### Finding a target ionisation energy among films that contain indium

To find, among 9 films that contain indium, the one with an ionisation energy of 5.18 eV, within 0.04 eV, I calculated the candidates one by one using PBEsol in SIESTA 5.4.2. The crystal structures themselves had been relaxed beforehand with r2SCAN.

The following table gives the band gap of all the candidates, as found in earlier calculations.

\begin{tabular}{lrrr}
\hline
candidate & crystal structure & film & band gap (eV) \\
\hline
Ga2In3Sb2As3(11-20) & R3m & 8.6 Å & 0.9 \\
InN(10-10) & wurtzite & 9.2 Å & 0.4 \\
InAlN2(11-20) & R3m & 9.9 Å & 0.9 \\
AlGaIn4N6(010) & Cm & 15.3 Å & 0.7 \\
Ga2InSb3(010) & Imm2 & 13.5 Å & 0.6 \\
TaInO4(001) & P2/c & 5.2 Å & 2.6 \\
ScInN2(010) & Pmc2\_1 & 18.3 Å & 1.2 \\
GaInP2(11-20) & R3m & 8.0 Å & 1.3 \\
ScInO3(11-20) & P3m1 & 8.4 Å & 2.1 \\
\hline
\end{tabular}

The choice was guided by earlier results for films that contain indium, where those with a larger band gap mostly also have a higher ionisation energy.

To begin with I took Ga2InSb3(010), which gave 4.42 eV. To bring the value up, the next candidate needed a larger band gap, so I took GaInP2(11-20) (1.3 eV), which gave 5.20 eV. That makes this crystal the one being looked for, and the search stops here.